Which of the crystals of the Cu3Au type has the wanted density

The task is to find, among 10 crystals of the Cu3Au type, one with a density of 13.5 g/cm³, within 0.5 g/cm³. Candidates are calculated one by one with PBEsol+D3(BJ) in GPAW.

Each candidate's mean atomic mass is already available. The table shows it:

\begin{tabular}{lr}
\hline
candidate & mean atomic mass (u) \\
\hline
Ni3Pt & 92.8 \\
Ti3Sn & 65.6 \\
ScGa3 & 63.5 \\
TiPt3 & 158.3 \\
Pt3Sn & 176.0 \\
AlCu3 & 54.4 \\
Rh3Ir & 125.2 \\
PtMo3 & 120.7 \\
InAg3 & 109.6 \\
AlCo3 & 50.9 \\
\hline
\end{tabular}

Among crystals of the Cu3Au type, those with a higher mean atomic mass mostly have a higher density. We use this trend to choose the next candidate.

For the first candidate, Rh3Ir, the density is 15.5 g/cm³.

Since the result is too high, the next choice is InAg3, with a lower mean atomic mass of 109.6 u. The calculation gives 10.8 g/cm³.

A straight line through the last two results puts the target at a mean atomic mass of about 118.6 u. Of the remaining candidates, PtMo3 comes nearest, at 120.7 u. It gives 13.7 g/cm³.

Its result meets the target of 13.5 g/cm³. This crystal is the answer.